Here it is shown how one of 14 films that contain gallium can be found with a band gap within 0.10 eV of 0.93 eV. Each calculation is made with PBEsol in Quantum ESPRESSO 7.5 and covers a single candidate.

For each candidate, the mean nearest-neighbour distance has been calculated before. The values are as follows.

```json
[
  {"candidate": "ScGaN2(11-20)", "crystal structure": "P3m1", "film": "5.0 Å", "mean nearest-neighbour distance (Å)": 1.9288},
  {"candidate": "GaSb(10-10)", "crystal structure": "wurtzite", "film": "3.7 Å", "mean nearest-neighbour distance (Å)": 2.6159},
  {"candidate": "GaAl3N4(11-20)", "crystal structure": "P3m1", "film": "4.7 Å", "mean nearest-neighbour distance (Å)": 1.8355},
  {"candidate": "NbGaO4(001)", "crystal structure": "C2/m", "film": "18.9 Å", "mean nearest-neighbour distance (Å)": 1.8847},
  {"candidate": "AlGa3As3P(010)", "crystal structure": "Cm", "film": "7.9 Å", "mean nearest-neighbour distance (Å)": 2.3897},
  {"candidate": "TiGa(101)", "crystal structure": "P4/mmm", "film": "9.1 Å", "mean nearest-neighbour distance (Å)": 2.7330},
  {"candidate": "GaCuSO(11-20)", "crystal structure": "P3m1", "film": "5.2 Å", "mean nearest-neighbour distance (Å)": 2.0132},
  {"candidate": "Al3Ga2InN6(010)", "crystal structure": "Cm", "film": "14.4 Å", "mean nearest-neighbour distance (Å)": 1.8932},
  {"candidate": "Ga3AsP2(100)", "crystal structure": "I-4m2", "film": "3.9 Å", "mean nearest-neighbour distance (Å)": 2.3053},
  {"candidate": "AlGaBP3(010)", "crystal structure": "Imm2", "film": "3.6 Å", "mean nearest-neighbour distance (Å)": 2.1008},
  {"candidate": "GaIn4P5(100)", "crystal structure": "Imm2", "film": "4.1 Å", "mean nearest-neighbour distance (Å)": 2.4115},
  {"candidate": "Al3GaO6(0001)", "crystal structure": "–", "film": "9 Å, Ga at the surface", "mean nearest-neighbour distance (Å)": 1.8215},
  {"candidate": "GaInSe2(110)", "crystal structure": "P4/mmm", "film": "5.7 Å", "mean nearest-neighbour distance (Å)": 2.7069},
  {"candidate": "Ga2O3(100)", "crystal structure": "C2/m", "film": "17.9 Å", "mean nearest-neighbour distance (Å)": 1.8686}
]
```

Among films that contain gallium, a larger mean nearest-neighbour distance has mostly been found together with a smaller band gap in earlier results. The search is guided by this rule. To begin with, the band gap of Al3Ga2InN6(010) is calculated. It is 2.15 eV. The result lies above the target. For this reason AlGa3As3P(010) is taken next, as its mean nearest-neighbour distance is larger (2.3897 Å). A value of 0.99 eV is obtained. The target, 0.93 eV, is met within the tolerance, so the search ends with this crystal after two runs.